At which strain along [0001] under uniaxial stress does the mean nearest-neighbour distance of LiAuSn2 (P-3m1) equal 2.749 Å, within 0.001 Å? CHGNet 0.3.0 calculations in the chgnet package are used to answer this. Runs are available at -1.5, -1, -0.5 and 0 % and at no intermediate or further settings.

A first run at 0 % results in 2.764 Å. The result so far is too high. Since stretching a crystal usually moves its atoms apart, the next run used -0.5 %, which gave 2.757 Å. Drawing a straight line through the last two points puts the target near -1.07 %. The run at -1 %, the nearest available setting, gives 2.751 Å. Since the value moved toward the target but did not reach it, the next run is at -1.5 %, further in the same direction. It gives 2.745 Å. No available setting meets the target. The neighbouring settings -1.5 % and -1 % give results on either side of 2.749 Å, both outside the tolerance. -1 % comes closest with 2.751 Å, and linear interpolation places the target at about -1.17 %.

The runs described above are listed in the following table in order of execution.

| strain (%) | mean nearest-neighbour distance (Å) |
|---|---|
| 0 | 2.764 |
| -0.5 | 2.757 |
| -1 | 2.751 |
| -1.5 | 2.745 |